For ScGa3 (Cu3Au type), the biaxial strain in the (111) plane is to be found at which the Drude plasma energy equals 7.059 eV to within 0.010 eV. The question is answered by calculations with r2SCAN, using the unnamed code. No settings other than -2.25, -1.5, -0.75 and 0 % were considered in the calculations.

The first run, at 0 %, gives 7.138 eV.

The extreme setting used first gave too high a value. Consequently, only the settings on one side were left to be tried, and the run with −0.75 % followed, yielding 7.056 eV. The deviation from the target is within the tolerance. The search was therefore closed.